## Screening crystals of space group I4/mmm for a given refractive index

Here is how I searched 9 crystals of space group I4/mmm for a refractive index of 1.544, to within 0.010. Each candidate was calculated separately with PBEsol in Quantum ESPRESSO. Here is the band gap for each candidate, taken from earlier calculations:

| candidate | band gap (eV) |
|---|---|
| BaC2 | 1.355 |
| CaC2 | 1.028 |
| SrC2 | 1.394 |
| Li2CN2 | 3.644 |
| Zn2CdBr4F2 | 1.450 |
| Na3Cl2F | 4.860 |
| K2HgO2 | 2.144 |
| Cd3Br4F2 | 1.698 |
| Li3Cl2F | 6.022 |

From what we already know about crystals of space group I4/mmm, a lower refractive index usually comes with a larger band gap. That guided the next pick.

For Li2CN2, my first calculation, I got 1.661. Too high. Next I took Na3Cl2F, whose band gap is larger (4.860 eV), and got 1.540. So this one fits, and I did not need to look further.